### Screening crystals that contain germanium for a specified density of states near the Fermi level

The search covers 12 crystals that contain germanium, of which one with a density of states near the Fermi level of 0.499 states/eV per atom, to within 0.040 states/eV per atom, is required. Each candidate is calculated individually with LDA in GPAW with local orbitals. The geometries were not optimised in this step, having previously been relaxed with r2SCAN. The mean atomic mass of each candidate, already known, is listed in the following table.

```json
[
  {"candidate": "CdCuGe2P4", "structure": "I-4", "mean atomic mass (u)": 55.6},
  {"candidate": "TiTaSiGe", "structure": "Pmm2", "mean atomic mass (u)": 82.4},
  {"candidate": "GeSn", "structure": "wurtzite", "mean atomic mass (u)": 95.7},
  {"candidate": "Pd2Pt2Si3Ge", "structure": "Pm", "mean atomic mass (u)": 95.0},
  {"candidate": "GeSn", "structure": "I-4m2", "mean atomic mass (u)": 95.7},
  {"candidate": "GePbP2", "structure": "I-42d", "mean atomic mass (u)": 85.4},
  {"candidate": "CdGe2SnP4", "structure": "I-4", "mean atomic mass (u)": 62.5},
  {"candidate": "LiCo2Ge", "structure": "Heusler", "mean atomic mass (u)": 49.4},
  {"candidate": "TaGe2", "structure": "P6_222", "mean atomic mass (u)": 108.7},
  {"candidate": "Co2Ge", "structure": "P6_3/mmc", "mean atomic mass (u)": 63.5},
  {"candidate": "CdCo2Ge", "structure": "Heusler", "mean atomic mass (u)": 75.7},
  {"candidate": "Mn3Ge", "structure": "Cu3Au type", "mean atomic mass (u)": 59.4}
]
```

Earlier results for crystals that contain germanium show that those with a higher mean atomic mass mostly have a lower density of states near the Fermi level, and this guides the choice of candidates.

The search begins with LiCo2Ge, whose density of states near the Fermi level is calculated to be 0.638 states/eV per atom.

Since the value exceeds the target, the next candidate should have a higher mean atomic mass. The choice falls on CdCuGe2P4 (55.6 u), which gives 0.476 states/eV per atom.

This identifies the crystal sought, and the search concludes after two runs.